The task is to find a crystal with a minimum direct gap of 2.614 eV, within 0.200 eV, among 9 crystals that contain oxygen. Each candidate is calculated separately with MS-B86bl in VASP 6.6.1. Before these calculations, the structures were relaxed with r2SCAN. The candidates and their known mean atomic masses appear in the table.

```
candidate,structure,mean atomic mass (u)
CaMgO2,Pmmn,24.1
ZnO,R3m,40.7
In2O3,C2/m,55.5
MgZnO2,Pmmn,30.4
Ga2O3,C2/m,37.5
InGaZnO4,R3m,44.8
Al2O3,C2/m,20.4
MgCdO2,Pmmn,42.2
CoBiO3,R3m,63.2
```

Among crystals that contain oxygen, a higher mean atomic mass has in earlier results mostly gone together with a smaller minimum direct gap. The search draws on this tendency.

Starting with InGaZnO4, we obtain 1.446 eV. The next candidate, Ga2O3, has a lower mean atomic mass of 37.5 u, since the last result was too low. It gives 2.688 eV. The tolerance is satisfied. The search ends with this crystal.